### Selecting from crystals that contain antimony by minimum direct gap

We look for a crystal among 9 crystals that contain antimony with a minimum direct gap of 2.9 eV, to within 0.1 eV. Each candidate is calculated separately, using HSE06@PBE in GPAW 26.7.0. All structures were first relaxed with PBEsol and then used as they were.

For every candidate, the mean atomic mass is known beforehand and given below.

| candidate | structure | mean atomic mass (u) |
|---|---|---|
| NaSbTe2 | P3m1 | 100 |
| Al4Ga4SbP7 | Pm | 45 |
| Al2GaSb3 | Cc | 81 |
| AuW2SbO8 | P2 | 68 |
| Al6SbAs3P2 | P31m | 48 |
| SbS2 | C2/c | 62 |
| CsNb2SbO7 | P4/mmm | 50 |
| NaSbO3 | P4/mbm | 39 |
| AlGa3Sb4 | P-4m2 | 90 |

To choose the next candidate, the workflow relies on earlier results for crystals that contain antimony: in these, a higher mean atomic mass mostly comes with a smaller minimum direct gap. Our first calculation, for Al6SbAs3P2, gives a minimum direct gap of 2.5 eV. Since the value is too low, we pick NaSbO3, whose mean atomic mass is lower at 39 u. The calculation gives 2.9 eV. This crystal therefore meets the target of 2.9 eV, and the search is complete after two runs.